I want to find which of 12 crystals that contain scandium has a band gap of 1.57 eV, within 0.20 eV. I calculate the band gap one candidate at a time with GLLB-SC in GPAW. Before these calculations I relaxed the structures with PBEsol. The mean atomic mass is already known for every candidate and is listed below.

```
candidate     structure  mean atomic mass (u)
Sc3InN4            C2/m                    38
Sc3AlN4           P-6m2                    27
ScAuGe     half-Heusler                   105
ScInN2            P-6m2                    47
ScAlN2             R-3m                    25
ScAlGa2O6            R3                    31
ScAlO3              R3m                    24
ScGaN2           Pmc2_1                    36
YScInN3            Imm2                    48
ScAlO3             Pnma                    24
Sc2GaN3           P-3m1                    34
CaSc2ZrO6        P2_1/c                    32
```

I rely on a trend seen in earlier results for crystals that contain scandium: those with a higher mean atomic mass mostly have a smaller band gap.

My first calculation is for ScAuGe. The result is 0.27 eV.

To bring the value up I go to a lower mean atomic mass: ScInN2 at 47 u gives 1.03 eV.

That is too low, so I take a crystal with a lower mean atomic mass: Sc3InN4, with 38 u. It gives 2.55 eV.

After three runs, I have not found a suitable crystal. The results and the search rule place the wanted mean atomic mass between 38 u and 47 u, and no remaining candidate lies there. ScInN2 came closest, with 1.03 eV.